For AlP (zinc blende), I look for the thickness of a film with (110) faces that brings the mean nearest-neighbour distance to 2.29 Å, with a tolerance of 0.01 Å. Each run is a PBEsol calculation in Quantum ESPRESSO 7.5. For this question, I am limited to 3.9, 7.7, 11.6 and 15.5 Å.

I start with a run at 11.6 Å and obtain 2.34 Å. The value is too high. With only one run I cannot tell in which direction to move, so I try 7.7 Å next and obtain 2.33 Å. The change was in the right direction, though not large enough. A run further on, at 3.9 Å, yields 2.29 Å. With this I have reached 2.29 Å within the tolerance, after three runs in all.